The question was at which shear strain between [100] and [001] the minimum direct gap of Al2GaAs2P (Imm2) would come to 1.28 eV, with a tolerance of 0.02 eV. Calculations with PBEsol in Quantum ESPRESSO were used to answer it. Calculations were possible only at 0, +2.25, +4.5 and +6.75 %, so the search was restricted to these settings.

At 0 %, the first calculation gave 1.61 eV. The opening run sat at one end of the range of settings, and its result was too high. That left settings on one side only, and the run at +2.25 % that followed gave 1.55 eV. The change was in the right direction but too small, so we went on to +6.75 % and obtained 1.28 eV. This was close enough to the target, and we stopped the search at that point.